The aim is to establish the share of Sn replaced by Zr for which the mean nearest-neighbour distance of KLaSn2O6 (P4/mmm) lies within 0.002 Å of 2.221 Å. To this end, runs at several settings were made with SevenNet-0 in SevenNet 0.13.0. The available settings are restricted to 0, 25, 50, 75 and 100 %, and no intermediate values can be computed.

The initial run is made at 25 %. It gives 2.210 Å. Being too low, this value calls for a second run, since the direction of change cannot be inferred from one result. At 50 % the value is 2.220 Å. This value lies within the tolerance, so no further runs are needed.